At what strain along [100] under uniaxial stress is the volume per atom of Ge2Sn2Te3Se (Pm) equal to 28.81 Å³, within 0.01 Å³? We answer with rev-vdW-DF2 runs in VASP. The available settings are limited to -2.25, -1.5, -0.75 and 0 %.

Run 1, at 0 %, gives 28.97 Å³.

So far the result is too high, and stretching a crystal usually gives it more volume. This points to −1.5 %, which gives 28.81 Å³. This lies within the tolerance, so the search ends after two runs.